### Finding a crystal with a given formation energy among crystals that contain niobium

Here is our question. Which of 10 crystals that contain niobium has a formation energy of −2.01 eV/atom, within 0.08 eV/atom? We calculate the formation energy for one candidate at a time, using PBE in VASP 6.6.1. We already know the mean nearest-neighbour distance for every candidate from earlier calculations. Here they are.

```
candidate,mean nearest-neighbour distance (Å)
TaNbC2 (C2),2.17
TaNbSb2O10 (Pm),1.93
NbAu3Te2S2 (Cmm2),2.49
Zr2Nb2MoC5 (R-3m),2.26
LaNb2AlO8 (Cm),1.92
Nb2WSnS8 (C2/m),2.46
NbCu (NiAs type),2.48
Nb5MoP3C3 (P3m1),2.31
Zr2TiNbSi4 (Pmm2),2.64
Nb4CN4 (I4/m),2.11
```

For crystals that contain niobium, a larger mean nearest-neighbour distance mostly goes with a higher formation energy. Earlier results show this. It helps us pick the next candidate. Let us begin with Nb5MoP3C3. Its formation energy is −0.54 eV/atom. The result is above what we want. We turn to TaNbSb2O10, which has a smaller mean nearest-neighbour distance of 1.93 Å. Its calculation gives −1.98 eV/atom. Here we have found the crystal we were looking for. No more candidates need checking.